For Ti (hcp), which biaxial strain in the plane normal to [001] gives a volume per atom of 17.48 Å³ within 0.08 Å³? Calculations with r2SCAN in the unnamed plane-wave code answer this. Results can be obtained only for -4.32, -4.16, -3.64, -2.07, -1.23, 0, +0.97, +2.28 and +3.79 %.

We begin at -4.32 % and get 16.40 Å³. Current result: too low. From physics, stretching a crystal usually gives it more volume. So the search moves to -1.23 %. Result: 17.05 Å³. By a straight line through the last two results, the target lies at about +0.81 %. Closest setting: +0.97 %. It gives 17.51 Å³. The target was 17.48 Å³. This result is within the tolerance, so the search stops.